# Finding the strain along [001] under uniaxial stress at which AgPt3 (Cu3Au type) has the desired density

This search concerns AgPt3 (Cu3Au type): which strain along [001] under uniaxial stress brings its density to 18.911 g/cm³, within 0.005 g/cm³? Each run is a calculation with PBEsol in VASP 6.6.1. The runs are restricted to the settings -4.5, -3, -1.5 and 0 %. Intermediate values cannot be computed.

Starting at 0 %, the result is 18.836 g/cm³. It is known that stretching a crystal usually lowers its density. With the current value too low, this points to −1.5 % as the next setting, which gives 18.878 g/cm³. A straight line through the last two runs reaches the target at about −2.7 %. The nearest setting available is −3 %, which gives 18.911 g/cm³. The target is 18.911 g/cm³, and this result falls within the tolerance. The search ends after three runs.